Which of 14 crystals of space group R-3c has a volume per atom of 14.268 Å³, within 0.600 Å³? We calculate the volume per atom with r2SCAN in VASP 6.6.1, one candidate at a time.

Already known for each candidate is the mean atomic mass, listed here:

```json
[
  {"candidate": "V2O3", "mean atomic mass (u)": 30},
  {"candidate": "NiBiO3", "mean atomic mass (u)": 63},
  {"candidate": "Al2O3", "mean atomic mass (u)": 20},
  {"candidate": "InBr3", "mean atomic mass (u)": 89},
  {"candidate": "AlBO3", "mean atomic mass (u)": 17},
  {"candidate": "ScBO3", "mean atomic mass (u)": 21},
  {"candidate": "TlBO3", "mean atomic mass (u)": 53},
  {"candidate": "AlGaO3", "mean atomic mass (u)": 29},
  {"candidate": "CaGeO3", "mean atomic mass (u)": 32},
  {"candidate": "LiNbSe3", "mean atomic mass (u)": 67},
  {"candidate": "CdSeO3", "mean atomic mass (u)": 48},
  {"candidate": "Li2Ta4O11", "mean atomic mass (u)": 54},
  {"candidate": "TeO3", "mean atomic mass (u)": 44},
  {"candidate": "Ta4Ag2O11", "mean atomic mass (u)": 66}
]
```

Earlier results on crystals of space group R-3c guide the selection. Where the mean atomic mass is higher, the volume per atom is mostly larger as well.

The first calculation treats Al2O3 and yields 8.479 Å³. The result falls short of the target. We move to a higher mean atomic mass and pick CdSeO3 (48 u), which gives 14.505 Å³. The result matches the target of 14.268 Å³ within the tolerance. This is the crystal the search looks for.